Problem: among 13 crystals that contain magnesium, find one with a transverse speed of sound within 0.10 km/s of 4.39 km/s. Method: PBE, in SIESTA, calculating one candidate after another.

Before the search, we gather the volume per atom of each candidate from earlier calculations into a table.

```
candidate              volume per atom (Å³)
MgZnO2 (R-3m)                           9.9
LiMgSn (half-Heusler)                  22.7
Mg4SiSnO8 (F-43m)                      10.9
La2MgAu2Sn (P3m1)                      26.7
Mg2Ge (antifluorite)                   22.4
Mg2Si (antifluorite)                   21.7
Mg3As2 (P-3m1)                         22.0
MgZnO2 (Cm)                            12.4
MgAl (R-3m)                            19.6
MgS (zinc blende)                      23.6
Li2MgSn (P4/mmm)                       19.5
MgZnNF (P3m1)                          14.3
MgZnO2 (P3m1)                          12.4
```

Since earlier results for crystals that contain magnesium show the transverse speed of sound mostly falling as the volume per atom rises, we choose candidates with this in mind.

The first candidate is LiMgSn, and its transverse speed of sound comes out as 1.94 km/s.

The result is below the target. The next candidate should have a smaller volume per atom, so we take MgZnO2 (R-3m) (9.9 Å³) and obtain 4.40 km/s.

That matches the target of 4.39 km/s, and the search is complete.